# Share of Si replaced by Sn needed for a given formation energy of Si3Ge3N8 (C2)

This search looks for the share of Si replaced by Sn at which Si3Ge3N8 (C2) has a formation energy of -0.12 eV/atom, within 0.03 eV/atom. Each run uses MACE-MPA-0 in MACE. Runs are available only at 0, 33.3, 66.7 and 100 %.

At 100 %, the first run gives 0.12 eV/atom. The starting setting was the most extreme one available. Its value exceeded the target. Settings on the far side do not exist, so the search moved the other way. With 33.3 %, the value is -0.30 eV/atom. The last two runs, joined by a straight line, point to about 62 %. The next run is at 66.7 %, the nearest setting. It gives -0.11 eV/atom. No further runs are needed. The tolerance is met.